Search for a target volume per atom among crystals of 5 elements

Using r2SCAN in VASP 6.6.1, the volume per atom is calculated for candidates from a set of 12 crystals of 5 elements, one after another, until one reaches 29.68 Å³ within 0.70 Å³. The table lists each candidate together with its mean atomic mass, which is already known.

| candidate | structure | mean atomic mass (u) |
|---|---|---|
| Al2InBSb2As2 | Amm2 | 72 |
| CdCu4HgSi2O8 | Pm | 47 |
| KBe2BBr2O3 | R32 | 31 |
| Ni2PdPtSi2Ge2 | Pm | 78 |
| MgZn3Si2Ge2N8 | P1 | 33 |
| ZrHfSiSnO8 | Pmm2 | 45 |
| Cs2Y2Hg2SeS5 | Amm2 | 90 |
| LiZrTiBiO6 | Cm | 45 |
| Al3InCu2Au2Te8 | C2 | 109 |
| BaSrTiPbO6 | Pmm2 | 58 |
| BaLaTiFeO6 | F-43m | 48 |
| Cu2HgSiTe3Se | P1 | 102 |

For crystals of 5 elements, earlier results show a general trend: where the mean atomic mass is higher, the volume per atom is mostly larger. This trend guides the choice.

The first candidate is BaSrTiPbO6, whose volume per atom comes out as 14.13 Å³. The value falls short of the target. The next choice is Cu2HgSiTe3Se, which has a higher mean atomic mass of 102 u, and the calculation gives 26.71 Å³. Since the result is below the target, a crystal with a higher mean atomic mass is chosen next. This is Al3InCu2Au2Te8, whose mean atomic mass is 109 u, and its result is 29.41 Å³. This is close enough to the target of 29.68 Å³, and the search among the crystals ends here.